At which biaxial strain in the (0001) plane does the band gap of Al3In3PN5 (P3m1) reach 0.80 eV, within 0.02 eV? Answered by r2SCAN0 calculations in VASP. Relaxation of the structures was done earlier, with r2SCAN. Runs are possible only at -0.75, 0, +0.75 and +1.5 %.

At 0 % the result is 0.59 eV. The value is below target. One run does not show which way to go, so +0.75 % is tried next, giving 0.68 eV. A straight line through the last two results points to about +1.75 %. +1.5 % is the nearest setting and gives 0.80 eV. This is within tolerance, and the search ends after three runs.

The table lists each run in sequence.

```
strain (%),band gap (eV)
0,0.59
0.75,0.68
1.5,0.80
```